Search among tin vacancies in crystals that contain tin for a crystal with a given defect formation energy

Using SevenNet 0.13.0 with SevenNet-0, I determine which of 9 tin vacancies in crystals that contain tin has a defect formation energy of 2.102 eV, to within 0.200 eV, by calculating one candidate after another. The table below lists the outward shift of the neighbours of each candidate, taken from earlier calculations.

```
candidate  crystal structure                                       defect  mean outward shift of neighbours (Å)
GeSnO4                  P2/c                 Sn vacancy, cell of 23 atoms                                 0.089
Be2SiSnN4                I-4                 Sn vacancy, cell of 31 atoms                                 0.516
SiGe5Sn2                P3m1  Sn vacancy (next to 4 Ge), cell of 31 atoms                                −0.377
Si4GeSn               C222_1                 Sn vacancy, cell of 23 atoms                                −0.310
Si5Sn                   P2/m                 Sn vacancy, cell of 23 atoms                                −0.427
Si3Sn2C5                  Cm   Sn vacancy (site 1 of 2), cell of 29 atoms                                 0.049
SnPb2S3                P-3m1                 Sn vacancy, cell of 23 atoms                                 0.063
Hf2SnC              P6_3/mmc                 Sn vacancy, cell of 31 atoms                                 0.003
Sn3N4                  Fd-3m   Sn vacancy (6-fold site), cell of 27 atoms                                 0.103
```

Guide for the search: among tin vacancies in crystals that contain tin, earlier results show that a larger outward shift of the neighbours mostly comes with a higher defect formation energy.

Run 1: the Sn vacancy in Si3Sn2C5, with a defect formation energy of 5.292 eV. Too high. The next candidate has a smaller outward shift of the neighbours: the Sn vacancy in Si4GeSn (−0.310 Å). The result is 2.194 eV. With this crystal the target is met, and I end the search after two runs.